Tuning the change in volume per atom of Mg6Sb3As (R-3m) through the pressure

To see where the change in volume per atom of Mg6Sb3As (R-3m) comes to -6.737 % within 0.300 %, I varied the pressure and calculated each case with PBEsol in SIESTA. Any run I do has to be at one of 1, 2, 3 and 4 GPa, as no other settings are possible.

My first run, at 4 GPa, gave -7.359 %. The value from my first run was too low, and that run had used the last setting available in that direction. That left one side only, so I tried 3 GPa and got -5.757 %. I could not find a setting within the tolerance. The target, -6.737 %, lies between what I got for 3 GPa and for 4 GPa, which are next to each other in the list. 4 GPa is closer, with -7.359 %, and linear interpolation suggests the target would be reached near 3.6 GPa.